The study seeks the volume per atom at which Ta (bcc) has a pressure of 17 GPa, within 2 GPa. We run BLYP in the unnamed code to find it. Runs are available at 17.38, 18.01, 18.138, 18.893 and 21.161 Å³ and at no other setting.

At 18.01 Å³, the first calculation yields 9 GPa. The value so far is too low. Since a smaller volume means a higher pressure, the search moves to 17.38 Å³, which gives 17 GPa. The value is close enough to the target, so the search concludes after two runs.